Tuning the volume per atom of Ru2SiGe (P4/mmm) by biaxial strain in the (110) plane

At which biaxial strain in the (110) plane does the volume per atom of Ru2SiGe (P4/mmm) equal 13.26 Å³, within 0.03 Å³? r2SCAN calculations in VASP are used to answer this. Runs are available at -2, -1, 0, +1 and +2 % and at no intermediate or further settings.

Starting at 0 %, the calculated value is 13.03 Å³. Because stretching a crystal usually gives it more volume, a value that is too low indicates which side to search. The next setting was +2 %, and the result was 13.28 Å³. This meets the target within the tolerance. The search stops here, with two runs made in total.